Selection among crystals of space group Pmmm by Debye temperature

This section searches 10 crystals of space group Pmmm for a Debye temperature of 419.1 K within 20.0 K, calculating one candidate after another with PET-OMat-S in UPET.

Earlier calculations give the following values of mean nearest-neighbour distance for the candidates.

| candidate | mean nearest-neighbour distance (Å) |
|---|---|
| HfTiGa4 | 2.6399 |
| FeCoPt2 | 2.6365 |
| PtIrWMo | 2.7494 |
| YSc2AlN4 | 2.1900 |
| Mn2Ni5Pt | 2.5273 |
| CsSnI2Cl | 3.2374 |
| YSc2GaN4 | 2.2257 |
| HfCrGa4 | 2.6328 |
| YSc2InN4 | 2.3164 |
| Ta2Co3Ru3 | 2.6427 |

Rule from earlier results, limited to crystals of space group Pmmm: a larger mean nearest-neighbour distance mostly goes with a lower Debye temperature. This rule guides the choice. Calculation begins with HfTiGa4, which gives 310.4 K. Too low. Next: Mn2Ni5Pt, with a smaller mean nearest-neighbour distance (2.5273 Å). Result: 431.4 K. This crystal is the one sought, and the search ends after two runs.